We screen 9 crystals that contain tellurium for an elastic constant C11 of 48 GPa, within 2 GPa, calculating one candidate after another with PBEsol in CP2K 2026.2.

Each candidate's volume per atom, as obtained in earlier calculations, is given in the table.

| candidate | volume per atom (Å³) |
|---|---|
| Bi2SbTe3 (P-3m1) | 32.599 |
| TaNbTe8 (P422) | 29.943 |
| GePbTeS (R3m) | 26.870 |
| GeSnTeS (R3m) | 26.079 |
| Li2SnPbTe4 (I-4) | 36.527 |
| Pb4TeSeS2 (P3m1) | 36.244 |
| ZnCd4Te5 (R3m) | 33.551 |
| Ca4Te3Se (Pm-3m) | 30.221 |
| GePbTeSe (P4/mmm) | 28.823 |

Among crystals that contain tellurium, a larger volume per atom has mostly gone with a lower elastic constant C11 in earlier results. The search uses this as a guide.

The search begins with GePbTeS, at 87 GPa. To lower the result, Bi2SbTe3 is chosen for its larger volume per atom of 32.599 Å³. It gives 90 GPa. The rule of thumb fails for Bi2SbTe3, whose result moved away from the target. So the volume per atom alone does not determine the outcome. The search continues. To lower the result, Li2SnPbTe4 is chosen for its larger volume per atom of 36.527 Å³. It gives 23 GPa. Linear estimation from the last two results suggests a volume per atom near 35.061 Å³. Among the remaining crystals, Pb4TeSeS2 with 36.244 Å³ is closest and gives 47 GPa. This crystal satisfies the target within tolerance and is the one sought.